We calculate the band gap of 10 crystals of space group I-42m that contain sulfur one by one with r2SCAN in VASP until one lands within 0.090 eV of 0.754 eV. Below, the table shows the mean atomic mass already available for all candidates.

```
candidate  mean atomic mass (u)
NaCu2SbS4                    50
Li3PS4                       23
Cu2HgSbS4                    72
Hg4TeS3                     128
ZnIn2S4                      60
Mg2InAgS4                    50
CdAg2SiS4                    61
GaAg2BiS4                    78
GaCd2CuS4                    61
GaCd2AuS4                    77
```

For crystals of space group I-42m that contain sulfur, earlier results link a higher mean atomic mass to a smaller band gap in most cases, and the search follows this trend.

We start with Li3PS4, which gives 3.309 eV. To bring the value down, we pick a crystal with a higher mean atomic mass, GaAg2BiS4 at 78 u. It gives 0.834 eV. That result matches the target within the tolerance, and this crystal is the one the search looks for.